To find which of 13 crystals of space group Pmmm has a degree of spin polarisation near the Fermi level of 52 % within 3 %, I calculated the candidates one by one with LDA in SIESTA.

The mean atomic mass of each candidate is already known and is listed in the following table.

```
candidate   mean atomic mass (u)
Fe2PdPt                      103
Mn2AlCu                       50
FeNiPdPt                     104
Fe2Ni3Pt3                    109
TaCoNiRu                     100
MnFeCo3Pd3                    76
Fe2Ni3Au3                    110
MnCoNi2                       58
FeCoPtRh                     103
Fe2Co3Ni3                     58
CoNiPd2                       83
TaAlCoRu                      92
TaCoAgRu                     112
```

Earlier results for crystals of space group Pmmm show that those with a higher mean atomic mass mostly have a higher degree of spin polarisation near the Fermi level. I used this to guide the choice of the next candidate. The degree of spin polarisation near the Fermi level of Fe2Co3Ni3, the first candidate, is 30 %. Because this is too low, I picked MnFeCo3Pd3 next, with a higher mean atomic mass (76 u). The calculation yields 6 %. Contrary to expectation, MnFeCo3Pd3 ends up further from the target, a reminder that the mean atomic mass is not all that counts. I continued from this point. To raise the result, I turned to TaCoAgRu, which has a higher mean atomic mass of 112 u. Its result is 53 %. This crystal is therefore the one I was looking for.